At what strain along [010] under uniaxial stress does the minimum direct gap of Mg6SO5 (P2/m) reach 1.76 eV, within 0.01 eV? We answer this with PBEsol calculations in VASP. Keep the available settings in mind. They are -2.25, -1.5, -0.75 and 0 %, and nothing in between.

We start at 0 %. The result is 1.92 eV. The first run sat at one end of the settings, and the value was too high. There is nowhere to go but the other way. So the next run uses -0.75 %, which gives 1.85 eV. A straight line through the last two runs reaches the target at about -1.71 %. The nearest available setting is -1.5 %. It gives 1.77 eV. At -1.5 %, the value is 1.77 eV. That meets the target of 1.76 eV. It took three runs.